At which biaxial strain in the (001) plane does Ta2O5 (Cmmm) have a mean nearest-neighbour distance of 1.906 Å, to within 0.002 Å? Calculations with PBEsol in VASP are used to answer this. At present, the calculations can be carried out at -3.6, -2.4, -1.2 and 0 % only.

Starting at -1.2 %, the calculation gives 1.921 Å. At present the value is too high. Physics tells us that stretching a crystal usually moves its atoms apart, so -3.6 % comes next. Its result is 1.890 Å. Following a linear estimate from the last two results, the target lies near -2.4 %, so the next run is at -2.4 %. It gives 1.905 Å. That is close enough to 1.906 Å, and the search stops after three runs.

The table below lists every run described above, in the order in which it was made.

```
strain (%)  mean nearest-neighbour distance (Å)
-1.2                                      1.921
-3.6                                      1.890
-2.4                                      1.905
```